Search among crystals that contain indium for a specified volume per atom

The aim is to identify which of 16 crystals that contain indium has a volume per atom of 33.41 Å³, within 0.80 Å³. The volume per atom is calculated for one candidate at a time with PBEsol+D3 in SIESTA. The table below lists the candidates together with their mean atomic mass, which is available beforehand.

| candidate | mean atomic mass (u) |
|---|---|
| AlInBiP (P3m1) | 95.44 |
| AlGa3In2N6 (P31m) | 45.82 |
| In6SbAs2P3 (Cm) | 87.79 |
| In2HgTe4 (I-4) | 134.38 |
| AlIn2N3 (P-3m1) | 49.77 |
| GaInAsP (Cm) | 72.61 |
| GaIn2P3 (I-4m2) | 65.38 |
| Al5InAs6 (P31m) | 58.27 |
| In2PN (Cm) | 68.66 |
| In6Sb2As3P (Pmm2) | 99.02 |
| MgGaInSe4 (R3m) | 74.96 |
| InSbSe3 (R3m) | 94.70 |
| AlIn4SbAs4 (I-4) | 90.77 |
| GaIn2Sb3 (Imm2) | 110.77 |
| In3AsP2 (C222) | 80.22 |
| InSe (C2/m) | 96.90 |

Earlier results for crystals that contain indium show that those with a higher mean atomic mass mostly have a larger volume per atom. This is used to guide the choice of candidates.

1. In6Sb2As3P was calculated first and yielded 29.58 Å³.
2. Being below the target, the result points to a higher mean atomic mass. For GaIn2Sb3 (mean atomic mass 110.77 u), the calculation gave 32.42 Å³.
3. To bring the value up, the next pick had a higher mean atomic mass. It was In2HgTe4, whose mean atomic mass was 134.38 u, and the result was 33.32 Å³.

With this result inside the tolerance, the search among the crystals was concluded after three runs.